Finding a crystal with the wanted density among crystals of space group P-6m2 that contain sulfur

Which of 15 crystals of space group P-6m2 that contain sulfur has a density of 5.902 g/cm³, within 0.100 g/cm³? We calculate the density one candidate at a time with rev-vdW-DF2 in CP2K. Below, each candidate comes with its known mean atomic mass.

| candidate | mean atomic mass (u) |
|---|---|
| ReW2MoS8 | 76 |
| HfMoS4 | 67 |
| MoSnS4 | 57 |
| WMoTe2S2 | 100 |
| MoSeS | 69 |
| ZrReTe2S2 | 99 |
| In2SeS | 85 |
| PtMoS4 | 70 |
| WMoSe2S2 | 84 |
| CdSnS2 | 74 |
| WMo3Te6S2 | 108 |
| TiMoS4 | 45 |
| Al2SeS | 41 |
| ZrMoS4 | 53 |
| Mo3SnS8 | 55 |

Among crystals of space group P-6m2 that contain sulfur, a higher mean atomic mass mostly goes with a higher density, according to earlier results. This guides which candidate we try.

First comes PtMoS4, with a result of 6.157 g/cm³.

The result is too high. Next comes HfMoS4, whose mean atomic mass is lower at 67 u, and it yields 5.711 g/cm³.

Since the value is too low, we try MoSeS, which has a higher mean atomic mass (69 u). It gives 5.937 g/cm³.

That makes this crystal the one we want, and we stop here.